Here the question is at what biaxial strain in the (001) plane the volume per atom of Ti2SnPb3O9 (Pm) comes to 12.91 Å³ within 0.02 Å³, and it is answered by PBEsol calculations run in VASP. Only the settings 0, +0.75, +1.5 and +2.25 % were accessible in the calculations.

The first run, at +2.25 %, gives 13.27 Å³.
Because stretching a crystal usually gives it more volume, a result that is too high points to +0.75 % as the next setting. That run gives 13.03 Å³.
A straight line through the last two runs reaches the target at about 0.00 %. The nearest available setting is 0 %, which gives 12.90 Å³.
The result meets the target of 12.91 Å³ within the tolerance, which ends the search.